The task is to find a crystal among 10 crystals with the wurtzite structure whose effective electron mass is 0.316 mₑ. A deviation of 0.010 mₑ is allowed. We calculate one candidate after another with r2SCAN in the unnamed plane-wave code.

Previous calculations provide the band gap for all candidates. They are listed in the following table.

| candidate | band gap (eV) |
|---|---|
| CdTe | 1.213 |
| CdSe | 1.108 |
| InP | 1.098 |
| AlP | 2.300 |
| SiC | 2.652 |
| CdS | 1.633 |
| MgS | 4.150 |
| ZnS | 2.778 |
| BN | 5.753 |
| GaN | 2.351 |

Earlier data on crystals with the wurtzite structure help here. In these, the effective electron mass is mostly larger where the band gap is larger. This tells us which candidate to try. First comes SiC. The calculated effective electron mass is 0.352 mₑ. The last result is too high. We therefore try AlP, whose band gap of 2.300 eV is smaller. This gives 0.322 mₑ. The value agrees with 0.316 mₑ within the tolerance. So this crystal is the one we wanted.